Hunting for a particular minimum direct gap among crystals that contain nitrogen

Calculations with PBE in VASP, made one candidate at a time, are used to find which of 10 crystals that contain nitrogen reaches a minimum direct gap of 1.54 eV, within 0.10 eV.

Here are the candidates alongside their mean nearest-neighbour distance, as found in earlier calculations.

```
candidate,mean nearest-neighbour distance (Å)
AlB5N6 (P31m),1.60
Hf3Si3N8 (C2),1.81
Al2GaSbN2 (P2_1),2.07
HfSiGeN4 (Pm),1.82
Sc4InN5 (I4/m),2.21
Al3BN4 (P3m1),1.77
MgSnC2N4 (C2/m),1.52
ZnSiN2 (Pna2_1),1.83
Y2Sc4InN7 (R3m),2.32
ScGa2N3 (P6_3mc),1.99
```

Earlier results for crystals that contain nitrogen show that those with a larger mean nearest-neighbour distance mostly have a smaller minimum direct gap, which helps to guide the choice. For AlB5N6, the first crystal calculated, the minimum direct gap is 5.16 eV. Since the value is above the target, a crystal with a larger mean nearest-neighbour distance comes next. Sc4InN5, whose mean nearest-neighbour distance is 2.21 Å, yields 1.51 eV. With that result, the search has found its crystal, after two runs.